This brief seeks the strain along [001] under uniaxial stress that brings the volume per atom of Zr2Hf3N5 (C2/m) to 11.905 Å³ within 0.005 Å³, using SevenNet-0 in SevenNet. Runs can be performed only at -2.4, -1.6, -0.8 and 0 %.

At 0 %, the first result is 11.938 Å³. The value so far is too high. Since stretching a crystal usually gives it more volume, the next setting is -1.6 %, which gives 11.867 Å³. Drawing a straight line through the last two results gives about -0.74 %, so the next run is at -0.8 %, the nearest setting. It gives 11.903 Å³. With 11.903 Å³ at -0.8 %, the target of 11.905 Å³ is reached after three runs.